The question was at which strain along [100] under uniaxial stress the mean nearest-neighbour distance of Nb2O5 (Cmmm) reaches 1.9549 Å, within 0.0007 Å. We answered it with SevenNet-l3i5 calculations in SevenNet. Runs were only possible at -2.4, -1.2, 0, +1.2 and +2.4 %.

We started at +2.4 %, which gave 1.9694 Å. Because stretching a crystal usually moves its atoms apart and the last result was too high, the next setting followed directly: +1.2 %. Its run gave 1.9649 Å. Following a straight line through the last two points, the target should be reached near -1.5 %. We used -1.2 %, the nearest available setting, and obtained 1.9570 Å. The last two runs, joined by a straight line, pointed to about -1.8 %. The next run was at -2.4 %, the nearest available setting, and gave 1.9534 Å. We found no setting that hit 1.9549 Å within the tolerance. The neighbouring settings -2.4 % and -1.2 % fell on either side of it, and the closer result came from -2.4 %, at 1.9534 Å. A straight line through both results crossed the target near -1.9 %.